## Screening crystals that contain sodium by band gap

This entry searches 10 crystals that contain sodium for one with a band gap of 2.08 eV, allowing 0.10 eV. I calculate candidates in turn with LDA, using VASP.

Earlier calculations provide the formation energy for all candidates, listed here.

| candidate | structure | formation energy (eV/atom) |
|---|---|---|
| NaBSe2 | P3m1 | -0.13 |
| RbNa5S6 | Amm2 | -0.91 |
| Na2Zn3Te4 | P-43m | -0.40 |
| NaLi3O2 | Pn-3m | -1.82 |
| NaAg2AsS4 | I-42m | -0.37 |
| BaNaNb2O6 | P4/mmm | -3.00 |
| Na2Au | I4/mcm | -0.24 |
| BaNaZrTaO6 | F-43m | -3.33 |
| CsNa2 | P6_3/mmc | -0.02 |
| NaZn2In2 | I4/mmm | 0.00 |

For crystals that contain sodium, earlier results suggest that a higher formation energy mostly goes with a smaller band gap, and the choice of candidates follows this.

The calculation for CsNa2, the first candidate, gives 0.00 eV.

Below target. The next choice is NaLi3O2, with a lower formation energy of -1.82 eV/atom, giving 4.17 eV.

The last two results, on a straight line, call for a formation energy near -0.92 eV/atom. RbNa5S6 comes closest with -0.91 eV/atom and gives 0.67 eV.

Summary after three runs: the search found no crystal. With 2.08 eV as the target, the search rule and the results in hand place the wanted formation energy between -1.82 eV/atom and -0.91 eV/atom, and no remaining candidate has a value there. The closest result was 0.67 eV, for RbNa5S6.